At which share of Se replaced by Te does the longitudinal speed of sound of BaSe (rock salt) reach 3.732 km/s, within 0.020 km/s? We answer this with PBEsol calculations in VASP. The available runs cover 0, 25, 50, 75 and 100 % and no other settings.

The first run, at 100 %, gives 3.260 km/s. Run one was made at the edge of the available settings. Its value was too low, which leaves settings on one side only. Setting 50 % comes next and gives 3.469 km/s.

Going further in the same direction, the run at 25 % gives 3.579 km/s. The value moved toward the target without reaching it. At 0 %, further on, the result is 3.719 km/s. With this, the target is met and the search is complete.